This section describes a search among 16 crystals that contain zirconium for a mean nearest-neighbour distance of 1.9615 Å (tolerance 0.0400 Å). Candidates were calculated sequentially with SevenNet-l3i5 in SevenNet. The candidates and their known mean atomic mass are as follows.

| candidate | mean atomic mass (u) |
|---|---|
| SrSc2ZrO6 (I-42m) | 36 |
| ZrZnNi4 (F-43m) | 65 |
| ZrSi3O8 (P3m1) | 25 |
| MgZrZnRu (F-43m) | 70 |
| Zr3Al3PdRh2 (P-62m) | 74 |
| ZrTi3Si8 (C222) | 38 |
| ZrTe (NiAs type) | 109 |
| ZrTa2Nb3N6 (Amm2) | 68 |
| ZrPbBi2O6 (I-42m) | 81 |
| ZrHf2TiO8 (P-42m) | 52 |
| Zr2HfTiS4O4 (C2) | 50 |
| ZrTi2VN4 (C2/m) | 37 |
| ZrNbC2 (P4/nmm) | 52 |
| ZrHfTi2Pb4O12 (I4mm) | 69 |
| Zr2HfGeO8 (P-42m) | 47 |
| Zr2SiGeO8 (I-4) | 34 |

The choice of the next candidate draws on earlier results for crystals that contain zirconium, in which a higher mean atomic mass was mostly accompanied by a larger mean nearest-neighbour distance.

The first calculation, for Zr2SiGeO8, yields a mean nearest-neighbour distance of 1.8032 Å.

Since the result is too low, a candidate with a higher mean atomic mass was selected, namely Zr2HfGeO8 (47 u), which gives 1.9674 Å.

Its value matches the target of 1.9615 Å within the tolerance, so this is the crystal being looked for.